Screening crystals that contain oxygen for a chosen mean nearest-neighbour distance

The target is a mean nearest-neighbour distance of 2.188 Å, within 0.010 Å. The candidates are 11 crystals that contain oxygen. Each is calculated in turn with revTPSS in VASP 6.6.1.

The mean atomic mass is known for all candidates. The table gives it.

```
candidate,mean atomic mass (u)
Sr2AlBiO6 (Fm-3m),50.72
Ba2ZrSnO6 (Fm-3m),58.06
SiO2 (C222_1),20.03
TiO2 (rutile),26.62
Mg2SnO4 (spinel),33.05
Ba2TiTaO6 (Fm-3m),59.95
NaCrO2 (C2/m),26.75
SrZrO3 (cubic perovskite),45.37
NaLiSO (P3m1),19.50
KScHf2O6 (Amm2),53.70
TaAlPb2O6 (P4/mmm),71.83
```

The choice rests on earlier results for crystals that contain oxygen. There, a higher mean atomic mass mostly comes with a larger mean nearest-neighbour distance.

First candidate: NaLiSO, with a mean nearest-neighbour distance of 2.027 Å. The result lies below the target. So we move to a higher mean atomic mass. Mg2SnO4, with 33.05 u, gives 2.022 Å. The value for Mg2SnO4 moved further from the target. The tendency with mean atomic mass does not hold here. The search proceeds. Since the value lies below the target, Sr2AlBiO6 follows, with its higher mean atomic mass of 50.72 u. It yields 2.112 Å. Draw a straight line through the last two points. It meets the target near a mean atomic mass of 65.64 u. Ba2TiTaO6 is closest, at 59.95 u, and yields 2.194 Å. This crystal meets the target of 2.188 Å. The search stops here.